Log: screening crystals of two elements by minimum direct gap

Target: a minimum direct gap of 2.142 eV, within 0.300 eV, among 11 crystals of two elements. Calculations are G0W0@PBEsol in VASP 6.6.1, one candidate per run. The structures are not relaxed at this level. I took them from a PBE+D3(BJ) relaxation done beforehand.

Candidates with their mean atomic mass, known in advance:

<table>
<tr><th>candidate</th><th>structure</th><th>mean atomic mass (u)</th></tr>
<tr><td>AsF5</td><td>I4/m</td><td>28.32</td></tr>
<tr><td>MoS2</td><td>R3m</td><td>53.36</td></tr>
<tr><td>MoSe2</td><td>P6_3/mmc</td><td>84.63</td></tr>
<tr><td>ZnSe</td><td>zinc blende</td><td>72.18</td></tr>
<tr><td>InS</td><td>P-6m2</td><td>73.44</td></tr>
<tr><td>MgCl2</td><td>R-3m</td><td>31.74</td></tr>
<tr><td>SiSe2</td><td>Ibam</td><td>62.01</td></tr>
<tr><td>AlCl3</td><td>C2/m</td><td>33.33</td></tr>
<tr><td>ZnSe</td><td>P4/nmm</td><td>72.18</td></tr>
<tr><td>SiS2</td><td>I-42d</td><td>30.74</td></tr>
<tr><td>NbF5</td><td>I4/m</td><td>31.32</td></tr>
</table>

I go by a trend among crystals of two elements: a higher mean atomic mass usually comes with a smaller minimum direct gap.

For InS, the first candidate, the result is 1.340 eV. That is too low, so next is a crystal with a lower mean atomic mass: ZnSe (zinc blende), at 72.18 u. It gives 2.277 eV. Close enough to 2.142 eV. This is the one.